For AgBiSe2 (R-3m), I determine with SevenNet-0 calculations in SevenNet 0.13.0 the biaxial strain in the (11-20) plane at which the volume per atom comes to 25.57 Å³ within 0.05 Å³. For this question I was limited to -2.4, -1.2, 0, +1.2 and +2.4 %.

A first calculation at 0 % results in 25.33 Å³. At this point my result was too low. It is known that stretching a crystal usually gives it more volume, so the next setting I chose was +2.4 %, and it yielded 25.87 Å³. A straight line through the last two runs reaches the target at about +1.1 %. The nearest available setting is +1.2 %, which gives 25.60 Å³. This is close enough to 25.57 Å³ to meet the tolerance, and I stopped there.